**Finding a crystal with a given band gap among crystals of space group P-1**

Which of 8 crystals of space group P-1 has a band gap of 0.747 eV, within 0.030 eV? We calculate the band gap for one candidate at a time, with LDA in VASP 6.6.1. We take the structures as relaxed with PBE+D3(BJ).

The table gives the known mean atomic mass of each candidate.

```
candidate,mean atomic mass (u)
NbSe2Br2,82
SbI3Cl2F6,57
VAsO5,29
Re3Se4Cl,114
Sn3Se2S4,71
MnReS4,62
SbI3F8,55
SbI3Cl8,66
```

Among crystals of space group P-1, a higher mean atomic mass mostly goes with a smaller band gap, as earlier results show. This guides our next pick. First we calculate VAsO5. We get 1.323 eV. Above the target. Next comes SbI3Cl8, with a higher mean atomic mass of 66 u. It gives 0.821 eV. A straight line through the last two results puts the target at a mean atomic mass of about 71 u. Sn3Se2S4 comes nearest among those left, with 71 u. It gives 0.726 eV. That matches the target of 0.747 eV, and we stop here after three runs.